The longitudinal speed of sound of crystals of three elements: a search for a given value

Which of 13 crystals of three elements has a longitudinal speed of sound of 2.112 km/s, within 0.200 km/s, is examined here with PBE in GPAW, the longitudinal speed of sound being calculated for one candidate at a time.

Values of the mean nearest-neighbour distance are available from earlier calculations for all candidates and are collected in the table below.

| candidate | structure | mean nearest-neighbour distance (Å) |
|---|---|---|
| MnSnO4 | Cmmm | 1.9478 |
| RuOsAs4 | P2/m | 2.4651 |
| LiCrRu2 | Heusler | 2.5249 |
| Zn2TeSe | R3m | 2.5307 |
| Cs3Br2Cl | P-6m2 | 3.6289 |
| BaSrPb6 | Fm-3m | 3.6017 |
| HfTiN2 | P4/mmm | 2.2078 |
| TiGeO4 | Cmmm | 1.9311 |
| CsK3Cl4 | Pm-3m | 3.2962 |
| SnSiO4 | C222_1 | 1.6996 |
| Cs2SnF6 | P-3m1 | 2.2783 |
| RbMnF3 | cubic perovskite | 2.3344 |
| YAlN2 | P3m1 | 2.0136 |

For crystals of three elements, it is known from earlier results that the longitudinal speed of sound is mostly lower where the mean nearest-neighbour distance is larger. This relation served as a guide in the search. The first candidate is CsK3Cl4, for which a longitudinal speed of sound of 3.394 km/s is obtained. This result is too high, so a crystal with a larger mean nearest-neighbour distance is taken next: Cs3Br2Cl, with a mean nearest-neighbour distance of 3.6289 Å. It gives 2.250 km/s. The target of 2.112 km/s is reached within the tolerance, and the search was completed after two runs with this crystal.